The aim here is to find the strain along [001] under uniaxial stress at which the transverse strain of MgCdTe2 (P-4m2) equals 0.694 % to within 0.100 %. The calculations use PBEsol as implemented in GPAW 26.7.0. Calculations are available only at -2.4, -1.2, +1.2 and +2.4 %.

A first calculation at -1.2 % yields 0.484 %. It is known that a crystal that is stretched in one direction usually shrinks across it. Given a result that is too low, the search continued with -2.4 %, which gave 0.972 %. No available setting meets the tolerance. The results for -2.4 % and -1.2 %, which are neighbours, bracket the target of 0.694 % without reaching it. Of the two, -1.2 % comes closest at 0.484 %. Linear interpolation places the target at about -1.7 %.